This entry records a search among 11 films that contain silicon for a work function of 4.60 eV, within 0.05 eV. I run PBEsol in VASP 6.6.1 for one candidate at a time. From earlier calculations I already have the mean nearest-neighbour distance for every candidate, listed below.

```
candidate        crystal structure                    film  mean nearest-neighbour distance (Å)
CeFeSi(100)                      –  8 Å, Si at the surface                                2.390
HfTiSi2(010)                Pmc2_1                  15.3 Å                                2.502
LaMnRuSi2(100)               I-4m2                   6.1 Å                                2.509
TaWSi(010)                    Ima2                   6.0 Å                                2.497
Si3GeC2(010)                    Cc                  15.2 Å                                1.958
AlCo2Si2(11-20)              P-3m1                   3.9 Å                                2.304
Ni6SiSe2(100)                 I4mm                   5.3 Å                                2.309
Ni2Si(001)                    Pnma                  14.0 Å                                2.290
NiSi2P3(100)                  Imm2                   7.0 Å                                2.205
Ti2Si3Ge(110)               C222_1                   6.0 Å                                2.497
Y2AlSi2(100)                  Immm                   6.1 Å                                2.666
```

I rely on a trend seen in earlier results for films that contain silicon: those with a larger mean nearest-neighbour distance mostly have a smaller work function.

For NiSi2P3(100), the first candidate, I get 5.34 eV.

To bring the value down I go to a larger mean nearest-neighbour distance: CeFeSi(100) at 2.390 Å gives 3.31 eV.

Going by a straight line through the last two results, the target lies near a mean nearest-neighbour distance of 2.272 Å. The closest remaining candidate is Ni2Si(001), at 2.290 Å, which gives 4.58 eV.

This crystal meets the target within the tolerance, and I stopped after three runs.